The question here is at which strain along [0001] under uniaxial stress the mean nearest-neighbour distance of Sc2AlGaO6 (P-6m2) reaches 1.947 Å, within 0.001 Å. Calculations with PBEsol in Quantum ESPRESSO 7.5 are used to answer it. Calculations can be run only at the following settings: -1.6, -0.8, 0, +0.8 and +1.6 %.

Starting at 0 %, the calculation gives 1.939 Å.

So far the result is too low. It is known that stretching a crystal usually moves its atoms apart, and this points to +1.6 % as the next setting. That run gives 1.947 Å. This is within the tolerance, so the search ends here after two runs.